## Tuning the volume per atom of HfS2 (CdI2 type) through the strain along [1-100] under uniaxial stress

The aim is to find the strain along [1-100] under uniaxial stress at which the volume per atom of HfS2 (CdI2 type) reaches 21.42 Å³, within 0.03 Å³. Calculations with PBE+D3(BJ) in VASP are used to answer this. Runs can be performed at -2, -1, 0, +1 and +2 %, and at no settings in between.

The search begins at 0 %, with a result of 21.51 Å³.

At this point the result is too high. It is known that stretching a crystal usually gives it more volume. This points the search toward -1 %, where the value is 21.37 Å³. Both neighbouring settings, -1 % and 0 %, miss the tolerance, although the target of 21.42 Å³ lies between their results. The search therefore reports -1 % as the closest, with 21.37 Å³. Interpolating linearly between the two results gives an estimate of about -0.6 %.